The question is which of 10 point defects in crystals that contain arsenic reaches a change in volume per atom of -0.823 %, within 0.100 %. Each candidate is calculated in turn, with LDA in GPAW. Table: distance to the site's neighbours for each candidate, from earlier calculations.

| candidate | crystal structure | defect | mean distance to neighbours (Å) |
|---|---|---|---|
| BeGeAs2 | R3m | P-doped, cell of 28 atoms | 2.32 |
| Si3As4 | P-43m | S-doped, cell of 28 atoms | 2.30 |
| Ga3InAs2P2 | R3m | Se-doped, cell of 32 atoms | 2.60 |
| Ga3As2P | Imm2 | Se-doped, cell of 30 atoms | 2.53 |
| AlInAsP | R3m | Se-doped, cell of 28 atoms | 2.59 |
| InAs | zinc blende | 12.5% Re | 2.36 |
| GaAs | Pa-3 | 6.25% Te | 2.70 |
| Al2AsP | P-4m2 | 25% Te | 2.67 |
| Al4As3P | Amm2 | Te-doped, cell of 32 atoms | 2.67 |
| AlGaInAs3 | Pmm2 | Ge-doped, cell of 24 atoms | 2.48 |

Earlier data on point defects in crystals that contain arsenic: distance to the site's neighbours and change in volume per atom mostly rise together. So a larger distance to the site's neighbours points to a larger change in volume per atom. This guides the selection.

First candidate: Te-doped Al4As3P. Its change in volume per atom comes out at 1.746 %. The last result is too high, so the search moves to a smaller distance to the site's neighbours. Ge-doped AlGaInAs3 (2.48 Å) gives 1.330 %. This is too high. The next choice is S-doped Si3As4, whose distance to the site's neighbours is smaller, at 2.30 Å. It gives -1.128 %. A linear estimate places the target near a distance to the site's neighbours of 2.32 Å. The next candidate is P-doped BeGeAs2 (2.32 Å), the closest of those remaining, with a result of -0.883 %. This crystal meets the target. The search is complete.